Target: shear modulus of 25.0 GPa for NaF (rock salt), within 0.6 GPa. Setting to vary: share of F replaced by H. Calculations with PBEsol in Quantum ESPRESSO. We can compute at 0, 25, 50, 75 and 100 % and at no other settings.

Run 1, at 100 %, gives 20.4 GPa.

Too low at the first run, which sat at the edge of the settings. So we can only go one way. The next run uses 75 %. Result: 22.3 GPa.

From a straight line through the last two results: about 39 %. Nearest setting, 50 %, gives 25.1 GPa.

This meets the target of 25.0 GPa. Done after three runs.